### Searching crystals of space group P-3m1 for a target elastic constant C33

Goal: find among 13 crystals of space group P-3m1 one with an elastic constant C33 of 566 GPa within 30 GPa. Candidates are calculated one after another using HSE06 in the unnamed code. The following table gives the mean nearest-neighbour distance of each candidate. All values come from earlier calculations.

```
candidate,mean nearest-neighbour distance (Å)
Y3Mg2Al,3.2062
ZrTaC2,2.2667
TaMo3N4,2.1494
AlGa2Co2,2.3955
Y2S3,2.7207
TiMo3N4,2.1360
Y3Mg2Zn,3.2056
WMo3N4,2.1419
AlCo2Ge2,2.3566
Y3Mg2Sn,3.1746
Zr2VC3,2.2281
TiAlWC,2.2639
VMo3N4,2.1192
```

Earlier results for crystals of space group P-3m1 show a trend. Those with a larger mean nearest-neighbour distance mostly have a lower elastic constant C33. This guides the choice of the next candidate. Starting candidate: Y2S3, with 83 GPa. The result is below the target. VMo3N4 has a smaller mean nearest-neighbour distance (2.1192 Å) and is tried next. It gives 844 GPa. Linear estimate from the last two results: mean nearest-neighbour distance of about 2.3389 Å. Nearest remaining candidate: AlCo2Ge2, 2.3566 Å. Result: 405 GPa. By a straight line through the last two points, the target lies at a mean nearest-neighbour distance of about 2.2695 Å. The next pick is ZrTaC2 (2.2667 Å), which gives 555 GPa. This is the crystal that was looked for. The search ends here.